We look for the pressure at which Sc2TiPbO6 (R32) has a volume per atom of 11.953 Å³. A deviation of up to 0.040 Å³ is accepted. Each run is an r2SCAN calculation with GPAW 26.7.0. The list of possible settings is fixed: 0, 3, 6 and 9 GPa. Runs at other settings are not possible.

We start at 0 GPa. The result is 12.737 Å³. The last result is too high. The relevant physics is that pressure lowers the volume per atom. 3 GPa lies on the side this suggests. Its result is 12.439 Å³. A straight line through the last two runs reaches the target at about 7.9 GPa. The nearest available setting is 9 GPa, which gives 11.944 Å³. This matches 11.953 Å³ within the tolerance. No further runs are needed.